**Searching films with (100) faces for a target minimum direct gap**

Which of 10 films with (100) faces has a minimum direct gap of 1.56 eV, within 0.07 eV? Each candidate is calculated in turn. The calculations use PBEsol in the unnamed code. Each candidate already has a calculated mean nearest-neighbour distance. The values are as follows.

```json
[
  {"candidate": "KAgTe(100)", "crystal structure": "P4/nmm", "film": "11.8 Å", "mean nearest-neighbour distance (Å)": 2.96},
  {"candidate": "Ba2MgAs2(100)", "crystal structure": "Cmc2_1", "film": "4.5 Å", "mean nearest-neighbour distance (Å)": 2.78},
  {"candidate": "LaBiTeO2(100)", "crystal structure": "I4mm", "film": "8.1 Å", "mean nearest-neighbour distance (Å)": 2.39},
  {"candidate": "HfO2(100)", "crystal structure": "Pca2_1", "film": "5.2 Å", "mean nearest-neighbour distance (Å)": 1.99},
  {"candidate": "KLaTi2O6(100)", "crystal structure": "I-42m", "film": "10.9 Å", "mean nearest-neighbour distance (Å)": 1.99},
  {"candidate": "Al2CuAsSe2(100)", "crystal structure": "I-4m2", "film": "3.9 Å", "mean nearest-neighbour distance (Å)": 2.38},
  {"candidate": "Ba2SnPbO6(100)", "crystal structure": "I4/m", "film": "8.9 Å", "mean nearest-neighbour distance (Å)": 2.16},
  {"candidate": "BiVO4(100)", "crystal structure": "I4_1/amd", "film": "11.0 Å", "mean nearest-neighbour distance (Å)": 1.81},
  {"candidate": "MgSb2O6(100)", "crystal structure": "P4_2/mnm", "film": "4.7 Å", "mean nearest-neighbour distance (Å)": 1.94},
  {"candidate": "Mg2SbN3(100)", "crystal structure": "Cmc2_1", "film": "10.3 Å", "mean nearest-neighbour distance (Å)": 2.00}
]
```

Earlier results for films with (100) faces show a trend. Those with a larger mean nearest-neighbour distance mostly have a smaller minimum direct gap. This guides the choice. The rule applies only to films with (100) faces.

A first calculation for Ba2SnPbO6(100) gives 0.63 eV. The result is too low. Next comes BiVO4(100), with a smaller mean nearest-neighbour distance of 1.81 Å. Its value is 2.50 eV. That is too high. The next candidate has a larger mean nearest-neighbour distance. It is Mg2SbN3(100), with a mean nearest-neighbour distance of 2.00 Å. It gives 1.51 eV. That is the crystal looked for. No further candidates are needed.